The minimum direct gap of AlAuS3 (Cc) as a function of thickness of a film with (010) faces

To pin down the thickness of a film with (010) faces at which AlAuS3 (Cc) had a minimum direct gap of 0.73 eV, within 0.05 eV, a series of PBE runs was made in CP2K 2026.2. The structures used here had first been relaxed with PBEsol. Only a fixed set of settings was available for the simulations: 5.6, 11.3, 16.9 and 22.5 Å.

Starting at 5.6 Å, the calculation returned 1.36 eV. The first run had used the setting at one end of the range, and its value came out too high. That left only settings on one side, so the next run used 16.9 Å, which gave 0.44 eV. With the target somewhere between 5.6 Å and 16.9 Å, a run at 11.3 Å followed. The result was 0.73 eV. That settled it. The result lay within the tolerance, and three runs had been enough.